Protocol: the share of Sb replaced by Te needed for a target maximum gap near the Fermi level of Al3GaIn2Sb6 (Cm)

Using CP2K with LDA, I determine at which share of Sb replaced by Te the maximum gap near the Fermi level of Al3GaIn2Sb6 (Cm) is 0.43 eV, to within 0.01 eV. My calculations are restricted to the settings 0, 5.56, 8.33 and 16.67 %, so I cannot evaluate any value in between.

The first run, at 0 %, gives 0.51 eV. 8.33 % is my second choice: the first run sat at one end of the available settings and returned a value that was too high, so the remaining options all lie on one side. The run with 8.33 % gives 0.38 eV.

Drawing a straight line through the last two runs puts the target at roughly 5.1 %. I take 5.56 %, the nearest available, and get 0.43 eV. The result lies within the tolerance. I end the search after three runs.